### Locating the biaxial strain in the (100) plane at which Cu3BiS3 (P2_12_12_1) reaches a set band gap

Target: a band gap of 0.51 eV for Cu3BiS3 (P2_12_12_1), give or take 0.01 eV. The setting to find is the biaxial strain in the (100) plane. Calculations are done with PBE in GPAW with local orbitals. The available settings are -3.6, -2.4, -1.2 and 0 %. There are no runs at any other setting.

At 0 %, the result is 0.61 eV. We started at one end of the settings and landed too high. So the search continues on the only side left, with −2.4 %, giving 0.42 eV.

A linear estimate from the last two runs gives about −1.3 %. The closest available setting is −1.2 %, and it gives 0.51 eV. 0.51 eV at −1.2 %: on target. In total, three runs.